Finding the pressure at which SiGe5 (I-4m2) reaches a target band gap

Which pressure gives SiGe5 (I-4m2) a band gap of 0.403 eV, to within 0.010 eV? This is determined by calculations with rev-vdW-DF2 in VASP. No settings other than 0, 1.5, 3 and 4.5 GPa can be run.

Starting at 4.5 GPa gives 0.434 eV. The value from the first run, taken at a range limit, exceeds the target. The search continues on the one open side with 3 GPa, which gives 0.409 eV. This matches the target within tolerance. Two runs in total.